Question: which of these 15 crystals of three elements reaches an effective hole mass of 0.78 mₑ, within 0.08 mₑ? We answer it with PBEsol in VASP, one candidate per run. The table below shows the band gap for each candidate. These values come from earlier calculations.

```
candidate         band gap (eV)
Zn7HgTe8 (Pm)             0.787
Mg3SeS2 (P-6m2)           1.939
InSbSe3 (Cc)              0.650
Si2SnC3 (Cmc2_1)          2.380
SrHfO3 (Imma)             3.976
Al3In2As5 (C2)            0.949
Ba2Nb2O7 (C2/m)           4.343
Rb3I2Br (P4/mmm)          3.320
Ca2GeO4 (I4/mmm)          3.221
CaSnS2 (R-3m)             1.112
Mg5ZnO6 (Cmmm)            2.733
GeCS4 (I-4)               1.606
Be2Cd3Te5 (R3m)           1.050
InPO4 (Cmmm)              1.021
Li5PO (F-43m)             0.746
```

We use a trend from earlier results. In crystals of three elements, a larger band gap usually comes with a larger effective hole mass.

Candidate 1 is Rb3I2Br. We get an effective hole mass of 0.90 mₑ. The value is above the target. So the next crystal should have a smaller band gap. Ca2GeO4 has 3.221 eV, and it gives 1.22 mₑ. The rule of thumb fails for Ca2GeO4. Its result moved away from the target. So the band gap alone does not decide it. We go on. With the value too high, Mg5ZnO6 follows, with a smaller band gap of 2.733 eV. It yields 0.82 mₑ. So this crystal is the one we wanted. We stop.